Finding the right biaxial strain in the (001) plane for the strain normal to the plane of Tl3GeF7 (P4/mbm)

Our aim was to tune the biaxial strain in the (001) plane until the strain normal to the plane of Tl3GeF7 (P4/mbm) came within 0.200 % of 0.961 %. All runs were done in VASP 6.6.1 with r2SCAN. Our choice was restricted to the settings we could actually run, which were -1.6, -0.8, +0.8 and +1.6 %.

We started at +1.6 % and got -1.607 %. Our current value is too low. From physics we expect that a crystal that is stretched in a plane usually gets thinner across it. Following that, we chose +0.8 %, and it gave -0.825 %. A straight line through the last two runs reaches the target at about -1.03 %. The nearest setting we can use is -0.8 %, and it gives 0.852 %. This is close enough to 0.961 %, and we are done after three runs.